### Finding, among crystals with the Heusler structure that contain nickel, a crystal that meets a required lattice parameter a

Among 10 crystals with the Heusler structure that contain nickel, we look for one whose lattice parameter a comes to 5.818 Å within 0.020 Å, calculating the lattice parameter a with PBE in VASP for one candidate after another. For guidance we have the mean atomic mass of each candidate, which is known in advance and given in the following table.

```
candidate,mean atomic mass (u)
Ni2CuSb,75.67
MnGaNi2,60.51
AlNi2Mo,60.08
AlGaNi2,53.52
Ni2CuSn,74.91
Ni2RuSi,61.64
InNi2Sn,87.73
Ni2RuSn,84.29
ZnNi2Cu,61.58
Ni2WSb,105.75
```

In earlier results for crystals with the Heusler structure that contain nickel, the mean atomic mass and the lattice parameter a have mostly risen together, so that a higher mean atomic mass points to a larger lattice parameter a. This serves as a guide for the search.

For the first candidate, Ni2CuSb, the lattice parameter a is found to be 5.997 Å.

This is too high, so a crystal with a lower mean atomic mass comes next: MnGaNi2, whose mean atomic mass is 60.51 u. It gives 5.806 Å.

The value lies within the tolerance, so this is the crystal the search was meant to find.